This section searches 11 films with (10-10) faces that contain nitrogen for one whose electron affinity is 2.7 eV, within 0.1 eV. Each candidate is calculated separately with PBE in CP2K. Structural relaxation preceded these calculations and was performed with PBEsol.

The band gap of each candidate, known from earlier calculations, is listed in the following table.

```
candidate          crystal structure                    film  band gap (eV)
BN(10-10)                   wurtzite                  11.0 Å          3.846
ScAlN2(10-10)                   R-3m                   5.3 Å          0.448
ScAl3In2N6(10-10)               P31m                  14.8 Å          1.719
ZrCdN2(10-10)                   R-3m                   3.8 Å          0.207
AlN(10-10)                  wurtzite                  16.2 Å          2.844
GaN(10-10)                         –  8 Å, Ga at the surface          1.661
Sc2InN3(10-10)                 P-3m1                   8.4 Å          0.248
AlGa2N3(10-10)                     –  8 Å, Al at the surface          1.806
Sc2AlGa3N6(10-10)               P31m                   4.9 Å          1.518
Sc2GaN3(10-10)                 P-3m1                   5.4 Å          1.991
Ga2InN3(10-10)                     –  8 Å, In at the surface          0.325
```

Earlier results for films with (10-10) faces that contain nitrogen show that a larger band gap mostly goes with a smaller electron affinity. This tendency guided the choice of candidates.

AlGa2N3(10-10) is calculated first and gives 3.6 eV.

To lower the result, a candidate with a larger band gap is selected: BN(10-10) (3.846 eV), giving 2.7 eV.

This crystal is therefore the one sought.